Biaxial strain in the (111) plane and the band gap of ZnSe (zinc blende)

The task is to find the biaxial strain in the (111) plane that brings the band gap of ZnSe (zinc blende) to 2.55 eV. A deviation of up to 0.01 eV is accepted. We use PBE0 in PySCF. Before these calculations, the structures were relaxed with a different method, PBE. Only the settings -1, 0, +1 and +2 % are available for runs.

A first run at 0 % gives 2.67 eV. This is too high. One run does not show which way to go. So a second run is made at +1 %. It gives 2.55 eV. This is within the tolerance, and the search ends.